Calculations with PBEsol in VASP are used to find, among 9 films that contain cadmium, one whose work function is 4.06 eV within 0.03 eV. Candidates are taken one at a time. The table below gives the mean nearest-neighbour distance of each candidate, taken from earlier calculations.

```
candidate	crystal structure	film	mean nearest-neighbour distance (Å)
MgZn2CdO4(010)	Amm2	11.8 Å	1.95
In4CdAu(110)	–	9 Å, Cd at the surface	2.87
CdAg(11-20)	WC type	10.5 Å	2.84
Mg2ZnCdS4(11-20)	R-3m	5.5 Å	2.50
CdSnTe2(001)	–	13 Å, Cd at the surface	2.94
CdAgSb(110)	half-Heusler	9.3 Å	2.80
In2Cd(001)	C2/m	22.8 Å	3.15
CaCd(110)	CsCl type	13.3 Å	3.21
CdSiCS(11-20)	P3m1	5.0 Å	2.01
```

For films that contain cadmium, previous results indicate that the mean nearest-neighbour distance and the work function tend to move in opposite directions, a larger mean nearest-neighbour distance mostly accompanying a smaller work function. The next candidate is chosen with this in mind.

1. Beginning with Mg2ZnCdS4(11-20), the result is 4.70 eV.
2. The result is above the target, which points to a crystal with a larger mean nearest-neighbour distance. CdSnTe2(001), whose mean nearest-neighbour distance is 2.94 Å, gives 4.75 eV.
3. With CdSnTe2(001) the result moves the wrong way, so the mean nearest-neighbour distance is only a rough guide. The search continues from here. Since the result exceeds the target, CaCd(110) is chosen next for its larger mean nearest-neighbour distance of 3.21 Å. Its value is 3.25 eV.
4. A linear estimate from the last two results places the target at a mean nearest-neighbour distance of about 3.06 Å. The nearest remaining candidate is In2Cd(001), at 3.15 Å, which yields 4.05 eV.

Being within the tolerance, this crystal satisfies the search, and no further candidates are examined.